This entry looks for the strain along [0001] under uniaxial stress at which B2O3 (P3_121) has a uniaxial stress of −1.870 GPa, within 0.200 GPa. The runs use PBEsol in VASP 6.6.1. The settings that can be computed are -3, -1.5, +1.5 and +3 %.

The search starts at −1.5 %. The result there is −0.852 GPa.

So far the result is too high. Since more stretching needs more tensile stress, the search moves to −3 %. The value there is −1.871 GPa. This is within the tolerance of the target. The search ends.